Finding the strain along [001] under uniaxial stress that gives Fe3CoB4 (Pm) the wanted volume per atom

Task: find the strain along [001] under uniaxial stress at which the volume per atom of Fe3CoB4 (Pm) reaches 7.85 Å³, within 0.01 Å³. Calculations use PET-OMat-S in UPET. We can run at -2, -1, 0, +1 and +2 % and at no other setting.

At 0 %, the first calculation gives 7.91 Å³. The last result was too high. The next step follows because stretching a crystal usually gives it more volume. It is -2 %, which gives 7.84 Å³.

This is within the tolerance. The search ends after two runs. Between the runs, the interpolated setting for 7.85 Å³ is about -1.71 %.